# Determination of the biaxial strain in the (0001) plane that gives LiTaO3 (R3c) the required minimum direct gap

The question addressed here is which biaxial strain in the (0001) plane gives LiTaO3 (R3c) a minimum direct gap of 3.65 eV, with a tolerance of 0.01 eV. The answer is obtained from PBE calculations in VASP 6.6.1. Calculations are available only at the following settings: 0, +1.2, +2.4 and +3.6 %.

An initial calculation at 0 % yields 3.73 eV. At the extreme setting used first, the computed value is too high. The remaining settings lie on a single side, and +2.4 % is taken next. It gives 3.65 eV. This is sufficiently close to 3.65 eV, and the search concludes at this point.